The task is to find the strain along [001] under uniaxial stress at which the minimum direct gap of Cs2YAgCl6 (Fm-3m) reaches 5.739 eV, within 0.010 eV, using HSE06@PBE calculations in GPAW. Structures used here come from an earlier relaxation with PBEsol. The available settings were limited to 0, +1.5, +3 and +4.5 %.

A first run is made at 0 % and gives 5.949 eV. A value above the target came from the very first run, which used an extreme setting. Only the settings on the opposite side are left, and +3 % is tried next, giving 5.805 eV.

Drawing a straight line through the last two results puts the target at about +4.4 %. Of the available settings, +4.5 % is nearest, and it gives 5.746 eV. Here the target of 5.739 eV is met within the tolerance, after three runs in total.